Goal: an ionisation energy of 2.729 eV, within 0.100 eV. Candidates: 10 films that contain hydrogen. Method: LAK in VASP 6.6.1, one candidate per run. Before these calculations, the structures had been relaxed with PBEsol.

The table lists the band gap for each candidate. These values come from earlier calculations.

```json
[
  {"candidate": "CsHClF(010)", "crystal structure": "Ima2", "film": "6.9 Å", "band gap (eV)": 5.79},
  {"candidate": "YHSe(11-20)", "crystal structure": "P-6m2", "film": "9.5 Å", "band gap (eV)": 2.13},
  {"candidate": "LiH(110)", "crystal structure": "rock salt", "film": "9.9 Å", "band gap (eV)": 3.71},
  {"candidate": "BaPbH2Cl2(100)", "crystal structure": "–", "film": "9 Å, Pb at the surface", "band gap (eV)": 2.64},
  {"candidate": "BaHCl(100)", "crystal structure": "–", "film": "9 Å, Ba at the surface", "band gap (eV)": 4.15},
  {"candidate": "BaSrH2Cl2(100)", "crystal structure": "–", "film": "9 Å, Sr at the surface", "band gap (eV)": 4.55},
  {"candidate": "Ca2HN(11-20)", "crystal structure": "P-3m1", "film": "10.4 Å", "band gap (eV)": 0.85},
  {"candidate": "BaCaH2Cl2(100)", "crystal structure": "–", "film": "9 Å, Ca at the surface", "band gap (eV)": 4.49},
  {"candidate": "KH(110)", "crystal structure": "rock salt", "film": "4.0 Å", "band gap (eV)": 3.03},
  {"candidate": "Ge4H(0001)", "crystal structure": "–", "film": "13 Å, H-capped, H at the surface", "band gap (eV)": 0.85}
]
```

Earlier results for films that contain hydrogen show that a larger band gap mostly goes with a higher ionisation energy. This guides the choice.

The first candidate is YHSe(11-20). Its ionisation energy comes out at 5.095 eV. Too high. We move to a smaller band gap and pick Ca2HN(11-20), whose band gap is 0.85 eV. This gives 2.741 eV. So this is the crystal we were looking for.